My aim was to find the strain along [0001] under uniaxial stress for which the band gap of AlBN2 (R3m) comes to 2.98 eV with an accuracy of 0.01 eV. I did this with PBEsol in CP2K. My calculations are limited to the settings -1, -0.5, 0, +0.5 and +1 %.

I started at 0 % and got 3.01 eV. Since the result was too high and a single run did not show the direction, I ran a second calculation at +0.5 %, which gave 2.97 eV. Because this result is within the tolerance of the target, I did not need any further runs.